Our task is to find, among 10 point defects in crystals that contain sulfur, a crystal whose change in volume per atom is −0.29 %, within 0.06 %. Each candidate is calculated in turn with PBE+D3(BJ), using the unnamed plane-wave code.

Earlier calculations have already provided the distance to the site's neighbours for all candidates. They are collected in the following table.

```
candidate   crystal structure                                                              defect  mean distance to neighbours (Å)
W2SeS3                  P-3m1                                          Br-doped, cell of 36 atoms                           2.6410
HfNbSnS6                 P3m1                                          Ti-doped, cell of 36 atoms                           2.4446
Ga3InSeS3                P3m1                                          As-doped, cell of 32 atoms                           2.3965
Sn2TeSeS2                P3m1                                          As-doped, cell of 36 atoms                           2.6926
Ga3InS4                  P3m1                                          Zn-doped, cell of 32 atoms                           2.3559
ZrSeS                    C2/m                                           P-doped, cell of 36 atoms                           2.5472
Sn4Se3S5                   Cm                                          Sb-doped, cell of 24 atoms                           2.9871
Ta2WMoS8                   Cm                                          Cl-doped, cell of 24 atoms                           2.5001
Ga2In2Se3S               P3m1  Si-doped, +1% biaxial strain in the (0001) plane, cell of 32 atoms                           2.4469
NbWS4                   P-6m2                                          Br-doped, cell of 24 atoms                           2.6002
```

Earlier results for point defects in crystals that contain sulfur show that those with a larger distance to the site's neighbours mostly have a larger change in volume per atom. We use this to guide the choice.

We begin with Ti-doped HfNbSnS6, for which the calculation gives −1.38 %.

Since we are below the target, we choose a crystal with a larger distance to the site's neighbours. As-doped Sn2TeSeS2, at 2.6926 Å, gives −0.06 %.

The last two results, joined by a straight line, reach the target at a distance to the site's neighbours of roughly 2.6494 Å. Br-doped W2SeS3, with 2.6410 Å, is the nearest candidate left, and its result is 0.06 %.

The value for Br-doped W2SeS3 lies further from the target, which the rule of thumb did not predict. So the distance to the site's neighbours is not all that matters, and we go on. Since we are above the target, we choose a crystal with a smaller distance to the site's neighbours. Br-doped NbWS4, at 2.6002 Å, gives −0.33 %.

We have found it: Br-doped NbWS4, with −0.33 %, after four runs.